We run ABINIT with PBE on Na2S (antifluorite) and change the biaxial strain in the (001) plane until the strain normal to the plane lands on -0.492 %, within 0.090 %. The settings we can actually compute are -1.6, -0.8, +0.8 and +1.6 %, and that is the full list.

Our first try is at -1.6 %, and it comes out at 0.964 %. Right now we are too high. Here the physics helps: a crystal that is stretched in a plane usually gets thinner across it. That points us to +0.8 %, which gives -0.458 %. We now hit -0.492 % within the tolerance, which finishes the search after two runs.